# Searching films with (0001) faces for a target electron affinity

Using PBE in VASP, we calculate the electron affinity of 16 films with (0001) faces one by one until we find a value within 0.10 eV of 4.55 eV. Previous calculations provide the band gap for every candidate:

```
candidate	crystal structure	film	band gap (eV)
Si5Se2O8(0001)	–	9 Å, Se at the surface	2.38
Lu2O3(0001)	P-3m1	5.8 Å	3.61
Ge3N4(0001)	–	8 Å, N at the surface	0.69
MgO(0001)	P6_3/mmc	8.5 Å	3.31
SrCd2P2(0001)	P-3m1	22.0 Å	0.70
GdH3O3(0001)	P6_3/m	9.1 Å	3.34
ZnSnO3(0001)	R-3	4.8 Å	2.37
Al2Rh4S9(0001)	–	8 Å, Al at the surface	0.84
Tl6TeO6(0001)	R-3	7.5 Å	1.82
Rh2S3(0001)	R-3c	10.6 Å	0.37
TiZnO3(0001)	R-3	18.8 Å	3.09
Al5In2N7(0001)	–	15 Å, In at the surface	0.35
SrZnCdP2(0001)	–	15 Å, Zn at the surface	0.48
GeSn(0001)	R-3m	21.5 Å, H-capped	0.00
Y2O3(0001)	R-3c	5.1 Å	2.02
In2O3(0001)	R-3c	12.3 Å	1.22
```

Among films with (0001) faces, a larger band gap has mostly gone with a smaller electron affinity in earlier results, and this guides which candidate to try next.

The first candidate is GdH3O3(0001), and its electron affinity comes out at 1.94 eV. The result falls short, so we pick SrCd2P2(0001), with a smaller band gap of 0.70 eV. Its result is 3.49 eV. Too low. We move to a crystal with a smaller band gap, namely GeSn(0001) (0.00 eV), which gives 4.60 eV. This is close enough to the target, and the search among the candidates ends here after three runs.